Screening crystals of space group P3m1 that contain sulfur for a given minimum direct gap

The aim is to find, among 8 crystals of space group P3m1 that contain sulfur, one whose minimum direct gap equals 1.453 eV within 0.040 eV. Candidates are calculated one at a time with r2SCAN+rVV10, using VASP 6.6.1. All structures used here were relaxed beforehand with r2SCAN+D3(BJ). The candidates and their known mean atomic mass are as follows.

```
candidate   mean atomic mass (u)
GaIn3Se3S                   85.4
Al8Te4Se3S                  62.2
Sn2SeS3                     68.8
Sn4TeS7                     68.9
W4Se7S                     110.0
In8Te4Se3S                 106.1
Ga8Te4Se3S                  83.6
HfSn2SeS5                   72.8
```

For crystals of space group P3m1 that contain sulfur, earlier results indicate that the minimum direct gap is mostly smaller where the mean atomic mass is higher. This trend guides the search.

Ga8Te4Se3S is calculated first and gives a minimum direct gap of 0.542 eV.

The value is too low. We therefore turn to Al8Te4Se3S, whose mean atomic mass is lower at 62.2 u, and obtain 1.626 eV.

A straight line through the last two results puts the target at a mean atomic mass of about 65.6 u. Of the remaining candidates, Sn2SeS3 comes nearest (68.8 u), and it gives 1.441 eV.

It is the crystal that was looked for, and the search ends here.